# Screening crystals of space group P4/mmm that contain oxygen for a target density

We search 12 crystals of space group P4/mmm that contain oxygen for a density of 6.9 g/cm³, within 0.1 g/cm³. One candidate is calculated at a time, with PBEsol in GPAW.

The mean atomic mass is already known for each candidate:

| candidate | mean atomic mass (u) |
|---|---|
| CdPdO2 | 62.71 |
| Ce2TiAlO6 | 45.11 |
| MgCdO2 | 42.18 |
| Sr2ScNbO6 | 40.91 |
| MgMnO2 | 27.81 |
| SrNiO2 | 44.58 |
| CaCdO2 | 46.12 |
| CaHf2SnO6 | 61.18 |
| CaZr2SnO6 | 43.72 |
| SrCdO2 | 58.01 |
| La2ScRuO6 | 51.98 |
| KZr2BiO6 | 52.65 |

The search relies on a rule for crystals of space group P4/mmm that contain oxygen. From earlier results, those with a higher mean atomic mass mostly show a higher density.

The search begins with MgMnO2, which gives 4.5 g/cm³. This falls short. The next candidate, La2ScRuO6, has a higher mean atomic mass of 51.98 u. Its result is 6.9 g/cm³. The target is met by La2ScRuO6, with 6.9 g/cm³, after two runs.